For FeNi3 (Cu3Au type), I want the pressure that puts the volume per atom at 10.133 Å³, within 0.010 Å³. The runs use EAM in LAMMPS 22 Jul 2025. Only the settings 0, 2.5, 5 and 7.5 GPa can be calculated here.

At 0 GPa, the first result is 10.367 Å³. Because pressure lowers the volume per atom and the current value is too high, the next setting to try is 2.5 GPa. It gives 10.284 Å³. A linear estimate gives about 7.0 GPa. The nearest setting to that is 7.5 GPa, where the result is 10.134 Å³. This falls within the tolerance, so I ended the search.